Search over strain along [100] under uniaxial stress for a target volume per atom of PbCl2 (Pnma)

The aim is a volume per atom of 25.29 Å³ for PbCl2 (Pnma), within 0.02 Å³, and the strain along [100] under uniaxial stress needed for it is determined by calculation (PBEsol, GPAW 26.7.0). Calculations can be carried out only at the following settings: -1.6, -0.8, 0, +0.8 and +1.6 %.

A first run was made at +0.8 %, giving 25.53 Å³. Because stretching a crystal usually gives it more volume, a value that is too high indicates on which side the next setting should lie. The run is therefore made with −0.8 %. It gives 25.36 Å³.

The linear estimate based on the last two runs is about −1.46 %. Since −1.6 % is the nearest available setting, it was chosen, giving 25.28 Å³. This agrees with the target of 25.29 Å³ within the tolerance. The search is therefore completed, after three runs.